This memo reports a search for the thickness of a film with (11-20) faces at which MgZnO2 (P3m1) has a mean nearest-neighbour distance of 1.9509 Å, to within 0.0010 Å. All runs use PET-OMat-S in UPET. Runs are available only at 4.9, 6.6, 8.2 and 9.9 Å.

First, at 8.2 Å: 1.9462 Å. Since the value is too low and the direction is not yet known, a second run was made at 6.6 Å. It gives 1.9292 Å. The last step went the wrong way, so 9.9 Å, on the other side, is next. It gives 1.9507 Å. Since this is within tolerance, the search ends after three runs.